The target is an effective hole mass of 0.59 mₑ, with a tolerance of 0.04 mₑ, among 10 crystals that contain nitrogen. Each candidate is calculated separately with PBE in ABINIT 10.8.3.

The table lists the band gap for each candidate, as obtained in earlier calculations.

```
candidate	band gap (eV)
AlGa3In4N8 (Pm)	0.44
Al3P2N (Cmc2_1)	1.96
GaAl3N4 (P3m1)	3.21
ScAlN2 (P-4m2)	2.18
Sc3AlN4 (Cmmm)	0.32
Al5GaN6 (P3m1)	3.33
B2PN (P-4m2)	0.50
AlGaInN3 (P3m1)	0.80
ScAl3N4 (P3m1)	3.03
ScAlGa2N4 (P3m1)	2.38
```

The choice follows a trend seen in earlier results for crystals that contain nitrogen: those with a larger band gap mostly have a larger effective hole mass as well. I started with Al5GaN6 and got an effective hole mass of 0.77 mₑ. That is too high, so the next pick has a smaller band gap: ScAl3N4, with 3.03 eV. It gives 1.37 mₑ. ScAl3N4 broke the rule of thumb and moved the result away from the target, so more than the band gap is involved. The search continues. To bring the value down, the next candidate has a smaller band gap: AlGaInN3 (0.80 eV). The result is 0.54 mₑ. To bring the value up, the next candidate has a larger band gap: ScAlN2 (2.18 eV). The result is 1.95 mₑ. The result is above the target, so I moved to a crystal with a smaller band gap, namely Al3P2N at 1.96 eV. It gives 0.59 mₑ. That is within the tolerance, so this crystal is the one being looked for.